Using PBEsol in Quantum ESPRESSO, we calculate the formation energy of 11 crystals of space group I4/mmm that contain oxygen one by one until a value of -1.684 eV/atom, within 0.060 eV/atom, is found.

The table below lists the volume per atom of the candidates, as obtained in earlier calculations.

```
candidate	volume per atom (Å³)
Ba8Sb4H2O	33.05
Ca4Sb2O	24.79
Sr2Fe2S2OF2	15.40
Y2AuO4	13.33
SrLi2Nb2O7	11.69
Al2SeO2	12.28
Sr2CuO4	12.77
W2S5O	22.66
Ba3Sc2O5F2	15.67
K2SrSb2O7	14.28
WMoO6	13.71
```

Earlier results for crystals of space group I4/mmm that contain oxygen show a tendency for the formation energy to be higher when the volume per atom is larger. This is used to guide the selection. We start with WMoO6, which gives -2.041 eV/atom. The result lies below the target. Moving to a larger volume per atom, we calculate Ba3Sc2O5F2 (volume per atom 15.67 Å³) and find -3.441 eV/atom. With Ba3Sc2O5F2, the value moves away from the target rather than toward it, showing that the volume per atom is not the only factor. The search goes on. Since the result is too low, the next candidate should have a larger volume per atom. We choose Ba8Sb4H2O, with 33.05 Å³, and obtain -1.218 eV/atom. The result lies above the target. Moving to a smaller volume per atom, we calculate Ca4Sb2O (volume per atom 24.79 Å³) and find -1.691 eV/atom. This crystal is therefore the one that was sought, and the search ends after four runs.